### The change in volume per atom of selenium-doped crystals that contain sulfur: a screening study

Calculations with Stillinger-Weber in LAMMPS 22 Jul 2025 are made one candidate at a time to find which of 10 selenium-doped crystals that contain sulfur has a change in volume per atom of 0.971 %, within 0.010 %. Previously calculated values of distance to the site's neighbours are as follows.

```json
[
  {"candidate": "Zn2TeS", "crystal structure": "R3m", "defect": "Se-doped, cell of 28 atoms", "mean distance to neighbours (Å)": 2.509},
  {"candidate": "CdZnS2", "crystal structure": "P3m1", "defect": "Se-doped, cell of 36 atoms", "mean distance to neighbours (Å)": 2.505},
  {"candidate": "Zn5TeS4", "crystal structure": "R3m", "defect": "Se-doped, cell of 30 atoms", "mean distance to neighbours (Å)": 2.463},
  {"candidate": "ZnHgS2", "crystal structure": "P6_3mc", "defect": "Se-doped, cell of 32 atoms", "mean distance to neighbours (Å)": 2.504},
  {"candidate": "ZnCd5S6", "crystal structure": "P3m1", "defect": "Se-doped, cell of 36 atoms", "mean distance to neighbours (Å)": 2.533},
  {"candidate": "Cd5Te4S", "crystal structure": "R3m", "defect": "Se-doped, cell of 30 atoms", "mean distance to neighbours (Å)": 2.640},
  {"candidate": "ZnCdHgS3", "crystal structure": "Cm", "defect": "Se-doped, cell of 36 atoms", "mean distance to neighbours (Å)": 2.570},
  {"candidate": "HgS", "crystal structure": "zinc blende", "defect": "Se-doped, cell of 32 atoms", "mean distance to neighbours (Å)": 2.612},
  {"candidate": "Zn2CdHgS4", "crystal structure": "R3m", "defect": "Se-doped, cell of 32 atoms", "mean distance to neighbours (Å)": 2.521},
  {"candidate": "Zn2HgS3", "crystal structure": "P3m1", "defect": "Se-doped, cell of 36 atoms", "mean distance to neighbours (Å)": 2.519}
]
```

Earlier results for selenium-doped crystals that contain sulfur show that a larger distance to the site's neighbours mostly comes with a smaller change in volume per atom. This trend guides the choice of candidates.

1. Candidate 1 is Se-doped HgS, and the result is 0.641 %.
2. This is below the target, so the next candidate has a smaller distance to the site's neighbours: Se-doped ZnCdHgS3, with a distance to the site's neighbours of 2.570 Å. It gives 0.608 %.
3. The result of Se-doped ZnCdHgS3 did not follow the working rule and moved away from the target. Other factors besides the distance to the site's neighbours are involved, and further candidates are calculated. Since the value falls short of the target, a crystal with a smaller distance to the site's neighbours is chosen next. This is Se-doped Zn2CdHgS4, at 2.521 Å, which gives 0.817 %.
4. Drawing a straight line through the two latest results gives a distance to the site's neighbours of roughly 2.485 Å. Among the candidates left, Se-doped ZnHgS2 (2.504 Å) is closest and gives 0.969 %.

The result agrees with the target of 0.971 % within the tolerance. The search ends with this crystal.